This section asks which strain along [001] under uniaxial stress gives Zn3Ni3Sn2 (Pmm2) a volume per atom of 14.904 Å³, within 0.004 Å³, and answers it with MACE-MPA-0 calculations in MACE. Calculations can be done at -2, -1, 0, +1 and +2 % and at no other setting.

The first value, obtained at 0 %, is 14.925 Å³.

It is known that stretching a crystal usually gives it more volume. With the current value too high, the search continues at -1 %, which yields 14.904 Å³. The result lies close enough to 14.904 Å³, so the search stops after two runs.